Calculations with HSE06@PBE in GPAW 26.7.0 were run one candidate at a time to find which of 14 crystals that contain lead had a minimum direct gap of 2.875 eV, within 0.100 eV. The geometries came from an earlier relaxation with r2SCAN. The following table lists the mean atomic mass, already known for each candidate.

```
candidate            structure  mean atomic mass (u)
InPbI3                    Cmcm                   141
TlPbI3                    Cmcm                   158
RbPbCl3       cubic perovskite                    80
ZnSn2PbO6                   R3                    61
BaHf2PbO6               P4/mmm                    80
Pb5Se4S                   Immm                   138
Cs2Pb2Br3Cl3              Pmm2                   103
PbF2                      Pnma                    82
K2SnPbF6                P4/mmm                    52
ZnCd3PbTe4Se              C222                   120
CsPbIBr2                P4/mmm                   125
In2PbO4                   Ama2                    72
Zn5PbSe6                  P3m1                    84
CdPbSeS                 P6_3mc                   108
```

Among crystals that contain lead, earlier results indicated that the minimum direct gap was mostly smaller where the mean atomic mass was higher. The search was guided by this. The search began with PbF2. Its minimum direct gap was calculated as 5.770 eV. The result was above the target, and we moved to a higher mean atomic mass with TlPbI3 (158 u), which gave 2.782 eV. That result matched 2.875 eV within the tolerance, so the search stopped after two runs.